**Which of the point defects in crystals that contain tantalum has the wanted substitution energy?**

Our aim was to find a candidate among 12 point defects in crystals that contain tantalum with a substitution energy within 0.3 eV of 4.4 eV. The calculations were done one crystal at a time in the unnamed plane-wave code with r2SCAN. The table below lists the change in volume per atom of each candidate, taken from earlier calculations.

```
candidate	crystal structure	defect	change in volume (%)
LiTaO3	R3c	P-doped, cell of 40 atoms	4.217
Zr2Ta5C7	C2/m	Hf-doped, cell of 28 atoms	0.803
Ta6C2N	P312	B-doped, cell of 27 atoms	0.692
TaMoN2	P-3m1	Sn-doped, cell of 32 atoms	2.282
Ta3Pb	Pm-3n	Zr-doped, cell of 32 atoms	0.771
Ta5NbN3	Cm	P-doped, cell of 27 atoms	3.717
Ta3NbO8	P4/mmm	Sc-doped, cell of 48 atoms	-0.084
TaIrO4	Pmn2_1	V-doped, cell of 24 atoms	-1.794
TiTa3C4	Pmmm	Nb-doped, cell of 32 atoms	0.072
Ta2WMoC4	Amm2	N-doped, cell of 24 atoms	-0.524
TaCo3	Cu3Au type	Hf-doped, cell of 32 atoms	0.647
TaNbN2	Imm2	O-doped, cell of 32 atoms	0.097
```

For point defects in crystals that contain tantalum, a larger change in volume per atom usually goes along with a higher substitution energy, based on earlier results. This helped us choose the next candidate.

The first candidate is P-doped LiTaO3, and its substitution energy comes out as 7.8 eV.

The result is too high. Sn-doped TaMoN2, with a change in volume per atom of 2.282 %, is a candidate with a smaller change in volume per atom, and it gives 4.4 eV.

Since this is within the tolerance of the target, we can stop here.